At which pressure does the mean nearest-neighbour distance of Si2N2O (Cmc2_1) reach 1.652 Å, within 0.001 Å? I answer this question with LDA calculations in Quantum ESPRESSO. I can only run the calculation at the following settings: 0, 4, 8 and 12 GPa.

My first run is at 0 GPa. The result is 1.658 Å. My result is too high at this point. Since pressure usually brings the atoms closer together, the next setting should be 4 GPa. It gives 1.652 Å. The result is close enough to the target, so I end the search after two runs.